### TiTaAl6 (P4/mmm) and biaxial strain in the (001) plane: a step-by-step search for a wanted volume per atom

The task is to find the biaxial strain in the (001) plane at which TiTaAl6 (P4/mmm) has a volume per atom of 15.813 Å³, give or take 0.030 Å³. We use PBE in VASP 6.6.1 and try one setting after another. Only -1, -0.5, 0, +0.5 and +1 % are available as settings for the runs, and any answer must be chosen from among them.

At 0 %, the starting point of the search, the result is 15.937 Å³.

Because the current value is too high, we need to push it the other way. Here a basic physical fact helps: stretching a crystal usually gives it more volume. Following it, we choose -1 % and obtain 15.680 Å³.

Using a straight line through the last two points, we estimate that the target lies at about -0.48 %. The run at -0.5 %, the nearest available setting, yields 15.809 Å³.

That result is close enough to the target, 15.813 Å³, and the search ends after three runs.